Which of 15 crystals of three elements has a Debye temperature of 227.89 K, within 30.00 K? The Debye temperature is calculated with PBEsol in VASP, one candidate at a time.

Values of mean nearest-neighbour distance for the candidates, taken from earlier calculations:

| candidate | mean nearest-neighbour distance (Å) |
|---|---|
| Al2SbP (R-3m) | 2.6126 |
| BeHgS2 (R3m) | 2.1933 |
| Al5BAs6 (P3m1) | 2.3605 |
| Mg3Se2S (I-4m2) | 2.5135 |
| HfTi3N4 (Pm-3m) | 2.1484 |
| YCo2B2 (I4/mmm) | 2.1574 |
| RuPbO3 (cubic perovskite) | 2.1273 |
| Ga2InN3 (P-3m1) | 2.1603 |
| YAlAg2 (Heusler) | 2.9170 |
| YScN2 (I4_1/amd) | 2.2727 |
| B3AsP2 (Imm2) | 1.9691 |
| GaAlP2 (P-4m2) | 2.3617 |
| B3P2N (P3m1) | 1.7677 |
| RbK3Br4 (Pm-3m) | 3.3200 |
| ScAlN2 (P4/mmm) | 2.1472 |

Among crystals of three elements, those with a larger mean nearest-neighbour distance have mostly had a lower Debye temperature in earlier results, and the choice of candidates follows this.

YCo2B2 comes first and gives 608.72 K. Too high. Next is Al2SbP, whose mean nearest-neighbour distance is larger at 2.6126 Å, giving 304.67 K. To bring the value down, YAlAg2 with a larger mean nearest-neighbour distance (2.9170 Å) is calculated next: 214.28 K. With the result inside the tolerance of the target, this crystal is the one sought. The search took three runs.